## Choosing the strain along [110] under uniaxial stress that gives Sn (diamond) a target density

Problem: at which strain along [110] under uniaxial stress does the density of Sn (diamond) reach 5.63 g/cm³, within 0.01 g/cm³? We answer this with r2SCAN calculations in GPAW. Calculations are available only at the following settings: -3, -2, -1 and 0 %.

To start, we try 0 %, which gives 5.60 g/cm³.
The value so far is too low. Because stretching a crystal usually lowers its density, the next setting should lie on the side this indicates, so we try -1 %. It gives 5.63 g/cm³.
So -1 % is the answer, giving 5.63 g/cm³.